What biaxial strain in the (001) plane puts the volume per atom of Ca2Mg2ScHfGe4 (Amm2) at 21.08 Å³? Within 0.05 Å³ is good enough. We try settings one by one with PBEsol in VASP 6.6.1. Runs are possible at -1.6, -0.8, 0, +0.8 and +1.6 %. That's the full list.

The first run is at 0 %, and it gives 20.56 Å³. Our value is too low. Because stretching a crystal usually gives it more volume, the next step is +1.6 %. It gives 21.07 Å³. This one is within the tolerance. So we are finished. It took two runs.